Finding a crystal of the right density among crystals that contain cobalt

The task is to find which of 11 crystals that contain cobalt has a density of 12.999 g/cm³, within 0.300 g/cm³. The density is calculated for one candidate at a time, with PET-OMat-S in UPET. What we know beforehand is the mean atomic mass of every candidate, listed here:

```
candidate      structure  mean atomic mass (u)
CoNiRhRu              Pm                 80.40
Ta4Co6CuAg            Cm                104.07
DyCo2Si2          I4/mmm                 67.31
CoPtSi2Ge2          R-3m                 75.91
CoNiCu4Ag2        P4/nmm                 73.44
CoCu2Ru             P3m1                 71.77
MnFeCo6Si8            R3                 43.07
CoNi2Cu             P3m1                 59.97
Al3Co               R-3m                 34.97
CoIr2Ru2             R3m                129.10
CoPdSi      half-Heusler                 64.48
```

For crystals that contain cobalt, earlier results indicate that the mean atomic mass and the density mostly rise together, with a higher mean atomic mass going with a higher density. We let this guide the search. The search starts with MnFeCo6Si8, for which the result is 6.521 g/cm³. The result is too low, so we pick Ta4Co6CuAg, which has a higher mean atomic mass of 104.07 u. Its calculation gives 12.843 g/cm³. We have therefore found the crystal in question and can stop here.